Strain along [100] under uniaxial stress as a means of setting the mean nearest-neighbour distance of AuSn2Sb2 (C222)

The question addressed here is what strain along [100] under uniaxial stress gives AuSn2Sb2 (C222) a mean nearest-neighbour distance of 2.8257 Å, allowing a deviation of 0.0004 Å. It is answered by calculations with r2SCAN in the unnamed plane-wave code. Calculations are available only at -2.25, -1.5, -0.75 and 0 %.

The search begins at 0 %, where the result is 2.8319 Å. The result up to this point is too high. Given that stretching a crystal usually moves its atoms apart, the setting −0.75 % is taken next, and it gives 2.8295 Å. A linear estimate from the last two results places the target near −1.94 %, so the next run is made at −2.25 %, yielding 2.8236 Å. According to a straight line through the last two values, the target should be met at roughly −1.72 %. The run at −1.5 %, the nearest setting available, gives 2.8260 Å. This agrees with the target of 2.8257 Å within the tolerance, and the search ends after four runs.